**Step by step: choosing the biaxial strain in the (0001) plane for a wanted volume per atom in ZrMnO3 (R3c)**

Suppose we need the volume per atom of ZrMnO3 (R3c) to be 12.18 Å³, to within 0.02 Å³. At which biaxial strain in the (0001) plane does that happen? Calculations with PBE in VASP 6.6.1 can tell us. You cannot pick any value you like here. Runs are possible at -3, -2, -1 and 0 %, and at no other settings.

Our first try is at 0 %, and it gives 12.31 Å³. So far the value is too high. Since stretching a crystal usually gives it more volume, the next setting should lie on the side this points to, so we try −1 %. It gives 12.19 Å³. We are now within the tolerance, which ends the search after two runs.